# Choosing the uniaxial strain along z that gives Ru (hcp) a wanted pressure

This search concerns Ru (hcp) and its pressure. The target is -14.6 GPa, with a tolerance of 2.0 GPa. The setting to vary is the uniaxial strain along z, and the runs use r2SCAN in the unnamed code. We can run calculations at the following settings only: -4.37, -1.06, +0.41, +2.71 and +4.58 %.

The search starts at -4.37 %. The result is 18.5 GPa. The last value was too high. It is known that stretching a crystal lowers the pressure in it. We therefore try -1.06 %. With this setting the result is 3.9 GPa. A straight line through the two latest runs suggests about +3.1 %. The run is made at +2.71 %, the closest available setting. It gives -8.6 GPa. The last two runs define a straight line. That line meets the target at about +4.5 %. The next run is at the nearest available setting, +4.58 %, and gives -13.5 GPa. That meets the target of -14.6 GPa. No further runs are needed.